Searching among crystals that contain gallium for a given minimum direct gap

One at a time, 14 crystals that contain gallium are calculated with LAK in VASP until one has a minimum direct gap of 0.4 eV, within 0.1 eV. These calculations use structures previously relaxed with PBEsol.

For all candidates the mean atomic mass is known beforehand:

```
candidate   structure  mean atomic mass (u)
Sc2AlGa2N5       R-3m                 32.64
AlGaPN           Pmm2                 35.42
GaN          wurtzite                 41.87
GaInCu2Se4        I-4                 78.44
BaGaBCl2O3     P6_3/m                 42.09
ScAlGa2N4         R3m                 33.43
GaAlN2           R-3m                 31.18
Ga4InP5           R3m                 54.86
Sc3GaN4          R-3m                 32.58
GaIn3P4           R3m                 67.26
AlGaInN3         P3m1                 42.26
Ga2Se3             Cc                 75.27
Y2ScGaN4         C2/m                 43.56
AlGaSbAs           Pm                 73.35
```

The choice is guided by earlier results for crystals that contain gallium: where the mean atomic mass is higher, values of minimum direct gap are mostly lower.

1. For GaN, the first candidate, the minimum direct gap is 2.8 eV.
2. This is above the target. A candidate with a higher mean atomic mass should help, and AlGaSbAs has one, at 73.35 u. Its result is 0.4 eV.

The search therefore ends here with the crystal sought.